Progress report: biaxial strain in the (001) plane and the volume per atom of Al2Ru (I4/mmm)

I am looking for the biaxial strain in the (001) plane at which the volume per atom of Al2Ru (I4/mmm) comes to 14.08 Å³ (within 0.02 Å³), using PBE in VASP 6.6.1. My runs are restricted to -1, -0.5, 0, +0.5 and +1 %.

At +1 % I get 14.18 Å³.

The value so far was too high. Since stretching a crystal usually gives it more volume, I moved to 0 %, on the side this points to, and obtained 14.01 Å³.

The linear estimate from the last two runs is about +0.41 %. At +0.5 %, the nearest setting I can use, the result is 14.09 Å³.

This meets the target within the tolerance, so I concluded the search after three runs.